**A search of crystals that contain copper for a chosen volume per atom**

The aim is to identify, among 13 crystals that contain copper, a crystal with a volume per atom of 13.29 Å³ within 0.20 Å³, calculating the volume per atom of one candidate after another with SevenNet-0 in SevenNet. What is known beforehand is the mean atomic mass of each candidate, as given below.

| candidate | structure | mean atomic mass (u) |
|---|---|---|
| Al2Cu2Ag2Au3 | P3m1 | 109.7 |
| In6Co2CuAu3 | P2/m | 121.8 |
| Mg4CuO5 | I4/mmm | 24.1 |
| Cu3Ge | Pmmn | 65.8 |
| NiCuPdSn | Pmmm | 86.8 |
| CeCu2Si2 | I4/mmm | 64.7 |
| Co7Cu2Ag3 | P3m1 | 71.9 |
| CuAg | Pmma | 85.7 |
| CuPd | CsCl type | 85.0 |
| Cu3Ru5 | Im-3m | 87.0 |
| NbCuO3 | R-3c | 40.9 |
| AlCu4Si | P-6m2 | 51.5 |
| TiNbCu2 | P4mm | 67.0 |

Within crystals that contain copper, previous results suggest that a higher mean atomic mass usually comes with a larger volume per atom, so the mean atomic mass serves as a guide.

The calculation for Cu3Ge, the first candidate, yields a volume per atom of 12.80 Å³. To bring the result up, a crystal with a higher mean atomic mass is needed, and Co7Cu2Ag3, with a mean atomic mass of 71.9 u, gives 12.94 Å³. The last two results, taken on a straight line, point to a mean atomic mass of about 87.2 u, so Cu3Ru5 is chosen, whose mean atomic mass of 87.0 u is closest among those left. It gives 13.32 Å³. This result lies within the tolerance, and the crystal is the one sought.